HfTiO4 (Pnc2): reaching a set band gap by adjusting biaxial strain in the (001) plane

This part concerns HfTiO4 (Pnc2). Using RPBE calculations in VASP 6.6.1, I search for the biaxial strain in the (001) plane at which its band gap is 2.98 eV, give or take 0.02 eV. Runs are possible only at -2.4, -1.2, 0, +1.2 and +2.4 %, so the answer has to come from these settings.

At +2.4 % I get 2.85 eV. First run: extreme setting, value too low. Remaining settings lie on one side. Run at +1.2 % gives 2.97 eV. This is within the tolerance, so I stopped the search after two runs.